## ScAu (CsCl type): share of Au replaced by Pt required for a given lattice parameter c

Problem: at which share of Au replaced by Pt does the lattice parameter c of ScAu (CsCl type) reach 5.7422 Å, within 0.0090 Å? Calculations with PBEsol in Quantum ESPRESSO answer this. Only the following settings are available for calculation: 0, 33.3, 66.7 and 100 %.

A first calculation at 66.7 % returns 5.7139 Å.

Since the value is below the target and one run gives no direction, the next run is at 100 %. The result is 5.6407 Å.

The last step went the wrong way, so the next run is at 33.3 %, on the other side. It gives 5.7605 Å.

No setting meets the tolerance. The target 5.7422 Å lies between the results for 33.3 % and 66.7 %, which are neighbours, but neither result is close enough. The closest is 33.3 %, with 5.7605 Å. A straight line between the two results reaches the target at about 46 %.